I looked for the biaxial strain in the (0001) plane at which Ga4TeSeS2 (P3m1) has a mean nearest-neighbour distance of 2.4853 Å, allowing 0.0007 Å either way, using rVV10 in VASP. Please keep in mind that the runs are restricted to 0, +0.5, +1 and +1.5 %.

I began at 0 %, which gave 2.4812 Å. It is known that stretching a crystal usually moves its atoms apart. As the value was too low, the next run used +1 %, and the result was 2.4903 Å. The last two runs, joined by a straight line, suggest about +0.45 %. At +0.5 %, the nearest setting available, the result was 2.4857 Å. As this is within the tolerance, no further runs were needed. The search took three runs in total.